The aim is to find, among 9 crystals that contain zirconium, one with a formation energy of -0.349 eV/atom within 0.050 eV/atom. Candidates are calculated one at a time with PET-OMat-S in UPET. Earlier calculations give the mean nearest-neighbour distance of each candidate, listed below.

```
candidate       structure  mean nearest-neighbour distance (Å)
Zr2TiMoSi8             P2                               2.5589
ZrMn2         cubic Laves                               2.6269
ZrTiN              Pmn2_1                               2.1592
ZrVN2               P-6m2                               2.1435
ZrWSi4               F222                               2.5734
Zr3Hf                Pmmm                               3.1547
ZrSeS                Imma                               2.6191
ZrHf2Ti3C2N4         Amm2                               2.1660
Zr3AlN              Pm-3m                               2.4133
```

The choice is guided by earlier results for crystals that contain zirconium: in these, a larger mean nearest-neighbour distance mostly accompanies a higher formation energy.

First, Zr3Hf is calculated, giving 0.044 eV/atom. As the value is above the target, ZrMn2 is tried next, having a smaller mean nearest-neighbour distance (2.6269 Å). It yields -0.240 eV/atom. From a straight line through the last two points, a mean nearest-neighbour distance of about 2.4243 Å is expected to meet the target. Zr3AlN comes closest at 2.4133 Å and gives -0.935 eV/atom. Drawing a straight line through the two latest results gives a mean nearest-neighbour distance of about 2.5934 Å. ZrWSi4, with 2.5734 Å, is closest among those left and yields -0.381 eV/atom. This crystal fulfils the requirement. No further candidates are examined.